The aim is to find the biaxial strain in the (010) plane at which the density of Sr3ZrSn2O9 (Cmmm) reaches 5.91 g/cm³, within 0.01 g/cm³. Calculations with PET-OMAD-S in UPET 0.3.1 answer this. The set of possible settings was limited to -2, -1, 0, +1 and +2 %.

At 0 %, the calculation yields 5.99 g/cm³. The result so far is too high. It is known that stretching a crystal usually lowers its density. The next run therefore uses +2 %. It gives 5.84 g/cm³. The last two runs suggest, on a straight line, a setting of about +1.1 %. The closest available choice is +1 %, which gives 5.91 g/cm³. The tolerance is met, and the search stops after three runs.